At which pressure does the lattice parameter c of CsLiAu2Cl6 (I-4m2) reach 10.194 Å, within 0.040 Å? Calculations with PBEsol in Quantum ESPRESSO answer this. Runs are possible only at the following settings: 0, 1.5, 3 and 4.5 GPa.

At 1.5 GPa the result is 10.382 Å. So far the result is too high, and because pressure usually shortens the lattice parameters, the search moves to 4.5 GPa: 9.880 Å. A straight line through the last two runs reaches the target at about 2.6 GPa. The nearest available setting, 3 GPa, gives 10.169 Å. That is close enough to the target, so the search stops here.